This section searches 11 crystals of three elements for one with a maximum zone-centre phonon frequency without LO shift of 81.86 cm⁻¹. A deviation of 20.00 cm⁻¹ is allowed. Each candidate is calculated separately with r2SCAN in VASP.

Earlier calculations give the bulk modulus for every candidate. We collect them in the following table.

```
candidate	bulk modulus (GPa)
Al4P3N (P-43m)	109.0
GaBN2 (P-4m2)	267.9
AlGa2As3 (P3m1)	74.3
CaHgO2 (R-3m)	76.4
CsGeI3 (cubic perovskite)	20.5
ScNiSb (half-Heusler)	113.2
AlInAs2 (P3m1)	65.9
ZrHfN2 (P4/mmm)	277.1
CaTlF3 (cubic perovskite)	59.0
Hg6TeS5 (P31m)	53.8
AlGa2Sb3 (P3m1)	53.2
```

We use a trend to guide the search. For crystals of three elements, earlier results link a higher bulk modulus to a higher maximum zone-centre phonon frequency without LO shift in most cases.

1. I started with GaBN2. The calculation gives 944.06 cm⁻¹.
2. This is too high. The next choice is AlGa2Sb3, which has a lower bulk modulus of 53.2 GPa. Its result is 324.40 cm⁻¹.
3. Since the value is too high, the search moves to a lower bulk modulus. The next candidate is CsGeI3, with 20.5 GPa. It gives 68.93 cm⁻¹.

The result lies within the tolerance. This crystal is the answer, found after three runs.